The strain normal to the plane of TiSi2C3 (I-4m2) should come to -0.854 %, within 0.090 %. The biaxial strain in the (001) plane that achieves this is sought with PET-OMAD-S in UPET 0.3.1. At -1, -0.5, +0.5 and +1 % a run is possible, and at no other setting.

At -1 %, the first result is 0.839 %. Current value: too high. It is known that a crystal that is stretched in a plane usually gets thinner across it. Accordingly, -0.5 % comes next and gives 0.422 %. By a linear estimate, the target lies near +1.03 %. The next run uses the nearest setting, +1 %, and returns -0.863 %. Close enough to -0.854 %. The search stops after three runs.

Listed here in chronological order are all the runs just described.

```json
[
  {"strain (%)": -1, "normal strain (%)": 0.839},
  {"strain (%)": -0.5, "normal strain (%)": 0.422},
  {"strain (%)": 1, "normal strain (%)": -0.863}
]
```